## Search for a chosen minimum optical phonon frequency among crystals of space group P3m1

A minimum optical phonon frequency of 126.7 cm⁻¹, within 2.0 cm⁻¹, is sought among 11 crystals of space group P3m1. Candidates are calculated one after another with MACE-MPA-0+D3(BJ) in MACE.

For each candidate, the bulk modulus was calculated earlier. These values appear below.

```
candidate	bulk modulus (GPa)
Zr2TiSe3S3	41.38
Sn3Se2S4	35.13
Zn3Hg3Te5Se	46.70
Hf2SeS3	40.07
Mg2ZnTe2S	41.58
MgZnCd2O4	102.24
Zn3Hg3Te5S	45.55
ScAlInN3	221.32
ScInO3	73.39
Ga5InAs6	69.03
WMo3TeS7	64.36
```

Earlier results for crystals of space group P3m1 suggest a rule. A higher bulk modulus mostly comes with a higher minimum optical phonon frequency. Candidates were chosen with this in mind.

First, Sn3Se2S4 is tried. It gives a minimum optical phonon frequency of 19.9 cm⁻¹.

This lies below the target. A higher bulk modulus is needed. ScAlInN3 has 221.32 GPa and gives 127.9 cm⁻¹.

This crystal is the one sought. The search needed two runs in total.